# A screen of crystals of three elements by band gap

The task is to find, among 10 crystals of three elements, one with a band gap of 4.524 eV, to within 0.080 eV. Each candidate is calculated separately with HSE06@PBE in GPAW. All structures were first relaxed with r2SCAN. Only then were the listed properties calculated, with a different method.

The table below lists each candidate with its mean atomic mass, which is known in advance.

| candidate | structure | mean atomic mass (u) |
|---|---|---|
| Ga2HgS4 | Ama2 | 66.90 |
| KSn2I5 | I4/mcm | 113.88 |
| Zn2HgS3 | P3m1 | 71.25 |
| CdPb3Se4 | C2/m | 131.24 |
| Zr3HfSe8 | P1 | 90.33 |
| TaTlS3 | Pnma | 96.30 |
| Si5SnN8 | Pm | 26.51 |
| HfWO5 | Pmm2 | 63.19 |
| Sr2I2O | Cmmm | 89.01 |
| Si4GeC5 | Cm | 24.50 |

To choose among the candidates, we use what earlier results for crystals of three elements show: a higher mean atomic mass mostly comes with a smaller band gap. The search starts with KSn2I5, which gives 2.114 eV. That is too low, so the next candidate has a lower mean atomic mass: Si5SnN8, with 26.51 u. It gives 4.506 eV. With this result the search is complete, and this is the crystal that was looked for.